This section finds the biaxial strain in the (100) plane that gives ZrTiTe4 (P2/m) an in-plane stress of −2.2 GPa, within 0.2 GPa. All runs used r2SCAN+D3(BJ) as implemented in VASP 6.6.1. Only -2.4, -1.2, +1.2 and +2.4 % are available as settings for the runs.

The first run, at +2.4 %, gives 2.1 GPa. It is known that more stretching needs more tensile stress. The result so far was too high, so the next setting was −1.2 %. This gave −1.2 GPa. A straight line through the last two runs reaches the target at about −2.3 %. The nearest available setting is −2.4 %, which gives −2.3 GPa. This meets the target within the tolerance. The search required three runs.

All runs described above are collected in the following table, in order.

\begin{tabular}{lr}
\hline
strain (\%) & in-plane stress (GPa) \\
\hline
2.4 & 2.1 \\
-1.2 & -1.2 \\
-2.4 & -2.3 \\
\hline
\end{tabular}